We search for the biaxial strain in the (001) plane that brings the density of Nb4N3 (I4/mmm) to 8.82 g/cm³, with a tolerance of 0.02 g/cm³. Each run uses LDA in VASP 6.6.1. Only the settings -2.4, -1.6, -0.8 and 0 % are available for runs.

A first run at 0 % returns 8.55 g/cm³. It is known that stretching a crystal usually lowers its density. The value so far is too low, so the next run uses −1.6 %, with a result of 8.76 g/cm³. The linear estimate from the last two runs is about −2.06 %. We use the closest setting, −2.4 %, and get 8.87 g/cm³. The settings −2.4 % and −1.6 % are neighbours, and the target of 8.82 g/cm³ lies between their results. Neither result is within the tolerance. The closest is −2.4 %, with 8.87 g/cm³. A straight line between the two results reaches the target at about −2.04 %.

For reference, the runs described so far appear below in the order they were made.

| strain (%) | density (g/cm³) |
|---|---|
| 0 | 8.55 |
| −1.6 | 8.76 |
| −2.4 | 8.87 |